An effective hole mass of 0.93 mₑ, within 0.04 mₑ, is the target of this search among 9 crystals that contain scandium. For each candidate, the effective hole mass is obtained from a separate PW91 calculation in SIESTA. Prior to these calculations, all structures were relaxed with PBE. Earlier calculations provide the band gap for each candidate. These values are collected below.

```
candidate	structure	band gap (eV)
NaScSn2O6	I-42m	1.339
NaScHf2O6	I-42m	3.082
LaYSc2O6	P-3m1	3.223
Sc2AlGaS6	R3	1.019
YScInN3	Imm2	1.149
LaScO3	P6_3/mmc	3.255
Sc5AlIn2N8	P3m1	1.572
Y3Sc2InN6	P3m1	0.505
LaScGaN3	P3m1	0.692
```

For crystals that contain scandium, it is known from earlier results that a larger band gap is mostly accompanied by a larger effective hole mass. This trend is used to select the next candidate.

1. For YScInN3, the first candidate, the calculated effective hole mass is 0.63 mₑ.
2. This result is below the target, so a crystal with a larger band gap is taken next: Sc5AlIn2N8, whose band gap is 1.572 eV. It gives 0.95 mₑ.

The target is thereby met within the tolerance, and this crystal is taken as the one looked for.